Finding the biaxial strain in the (001) plane at which ZnGeN2 (Pna2_1) reaches a target density

We determine at what biaxial strain in the (001) plane the density of ZnGeN2 (Pna2_1) comes to 6.05 g/cm³ within a tolerance of 0.02 g/cm³. The calculations are carried out with PBE+D3+U in VASP. Within the present set of calculations, the setting can take only the values 0, +1.5, +3 and +4.5 %, and values in between are not accessible.

The first run, at +4.5 %, gives 5.77 g/cm³. As the current result is too low and stretching a crystal usually lowers its density, the search continues on the side this indicates, with +1.5 %. That run gives 6.04 g/cm³. With 6.04 g/cm³ at +1.5 %, the target of 6.05 g/cm³ is met, and the search ends after two runs.